## How to set the biaxial strain in the (111) plane so that MnCo (CsCl type) reaches a chosen volume per atom

We want the biaxial strain in the (111) plane at which MnCo (CsCl type) has a volume per atom of 11.41 Å³, give or take 0.05 Å³. The runs below use SCAN in VASP 6.6.1. For this one, runs can be done at -3, -1.5, 0, +1.5 and +3 % and nowhere in between.

The first run, at +3 %, gives 11.93 Å³. At this point the result is too high. The physics helps here: stretching a crystal usually gives it more volume. So 0 % is the sensible next step, and it returns 11.41 Å³. That is within the tolerance, so the search stops here.